### Finding the share of Rb replaced by Cs that gives Rb (bcc) a target density of states near the Fermi level

At what share of Rb replaced by Cs does Rb (bcc) reach a density of states near the Fermi level of 0.89 states/eV per atom, to within 0.01 states/eV per atom? Calculations with PBEsol in GPAW can settle this. Only the following settings are available for the runs: 0, 25, 50, 75 and 100 %.

A first calculation at 50 % comes out at 1.01 states/eV per atom.

Too high, but a single run doesn't show the trend. A second run at 0 % gives 0.89 states/eV per atom.

That is within the tolerance, so the search stops here.